Matching a target estimated Vickers hardness within a set of crystals of space group I-4m2 that contain phosphorus

The task is to identify, among 13 crystals of space group I-4m2 that contain phosphorus, a crystal whose estimated Vickers hardness equals 7.0 GPa within 0.3 GPa. Calculations are performed with PBEsol in VASP for one candidate at a time.

The following table lists the volume per atom of each candidate, as known from earlier calculations.

```
candidate   volume per atom (Å³)
Ga2InSb2P                  27.36
In3As2P                    27.28
Al4GaAs3P2                 21.84
Al2GaSbP2                  23.04
InB2PN2                    10.66
Al2GaAsP2                  21.14
AlGa2P2N                   16.95
Al3PN2                     13.17
AlIn2Sb2P                  29.58
In2BAs2P                   21.87
AlGa2As2P                  21.87
GaIn2P3                    23.54
AlIn4P5                    24.31
```

For crystals of space group I-4m2 that contain phosphorus, earlier results indicate that a larger volume per atom mostly comes with a lower estimated Vickers hardness, so the next candidate is picked accordingly.

We begin with AlIn4P5, and the calculation gives 5.2 GPa. Because the last result is too low, we move to Al4GaAs3P2, whose volume per atom of 21.84 Å³ is smaller. The calculation yields 6.5 GPa. The straight line through the last two results hits the target near 20.89 Å³ in volume per atom. Of the crystals left, Al2GaAsP2 is nearest, with 21.14 Å³. It comes out at 6.9 GPa. This crystal thus meets the target within the tolerance, which concludes the search after three runs.